Which of 16 films that contain indium has a band gap of 0.97 eV, within 0.07 eV? We calculate the band gap one candidate at a time with PBE in VASP.

Below, each candidate is listed with its mean nearest-neighbour distance from earlier calculations.

| candidate | crystal structure | film | mean nearest-neighbour distance (Å) |
|---|---|---|---|
| AlInSbAs(11-20) | R3m | 6.5 Å | 2.6014 |
| ZrInCuBi(100) | P4/nmm | 6.3 Å | 2.8708 |
| In2SbAs(100) | Pmn2_1 | 4.5 Å | 2.6877 |
| In3AsP2(100) | I-4m2 | 8.5 Å | 2.5748 |
| Ga2InP3(110) | Cmc2_1 | 3.9 Å | 2.3455 |
| YSc2AlIn2N6(110) | – | 10 Å, Al at the surface | 2.1159 |
| InAg(11-20) | P3m1 | 6.5 Å | 2.8770 |
| NaIn2(10-11) | P6/mmm | 11.1 Å | 3.1064 |
| AlInCu(110) | – | 9 Å, In at the surface | 2.6209 |
| In2AsP(110) | I-42d | 4.3 Å | 2.5492 |
| In2Ni3Bi2(110) | C2/m | 8.0 Å | 2.6305 |
| InCuTe2(110) | I-42d | 6.7 Å | 2.6110 |
| InAuSn(110) | I4mm | 11.6 Å | 2.8291 |
| CaAl2InAs(11-20) | P3m1 | 8.8 Å | 2.7315 |
| InAuTeSe(11-20) | R3m | 9.1 Å | 2.6209 |
| Al2InBi2As(010) | Cm | 8.9 Å | 2.6142 |

For films that contain indium, earlier results mostly pair a larger mean nearest-neighbour distance with a smaller band gap. Candidates are picked with this in mind.

Starting from Al2InBi2As(010), the calculated band gap is 0.73 eV. Below target, so we choose a smaller mean nearest-neighbour distance. In2AsP(110) (2.5492 Å) gives 1.68 eV. A straight line through the last two results puts the target at a mean nearest-neighbour distance of about 2.5978 Å. Of the candidates left, AlInSbAs(11-20) comes nearest with 2.6014 Å, and it gives 0.23 eV. Too low. Moving to a smaller mean nearest-neighbour distance, we try In3AsP2(100) (2.5748 Å) and get 1.01 eV. This crystal is the one sought, so the search ends after four runs.